The bulk modulus of 12 crystals of space group Pmm2 is calculated one by one with LDA in SIESTA 5.4.2 until one comes within 3.0 GPa of 61.5 GPa. The following table lists the volume per atom of each candidate, taken from earlier calculations.

```
candidate    volume per atom (Å³)
Ag3Sb                        18.2
Mg3CdTe2SeS                  28.4
MgSn3O4                      16.9
WMo3Te8                      24.2
AlGaPN                       14.9
CuAg2Sn                      16.5
Mg3AsP                       22.6
Mg3CdTe3Se                   31.3
Mg2ZnHgTe3S                  28.8
Ti2IBrN2                     18.2
AlGaSbP                      24.0
AlGaBiP                      25.2
```

Since earlier results for crystals of space group Pmm2 show that those with a larger volume per atom mostly have a lower bulk modulus, the volume per atom of each candidate offered a guide to where its bulk modulus would lie.

1. The first result is that of Ag3Sb: 109.1 GPa.
2. The result is too high. Turning to a larger volume per atom, the next candidate is AlGaBiP (25.2 Å³), which gives 60.6 GPa.

The crystal therefore meets the condition, and no further candidates need to be checked.